The aim is to find the strain along [010] under uniaxial stress at which Mg3Zn2S5 (Immm) has a band gap of 1.16 eV, within 0.01 eV. Each run is a PBEsol calculation in Quantum ESPRESSO. Only the settings -3, -2, -1 and 0 % are available for runs.

The first run, at 0 %, gives 1.26 eV. The value from the first run, taken at a range limit, exceeds the target. The search continues on the one open side with -1 %, which gives 1.22 eV. The direction was right, but the step was too short. Continuing to -2 % gives 1.16 eV. This is within the tolerance, and the search ends after three runs.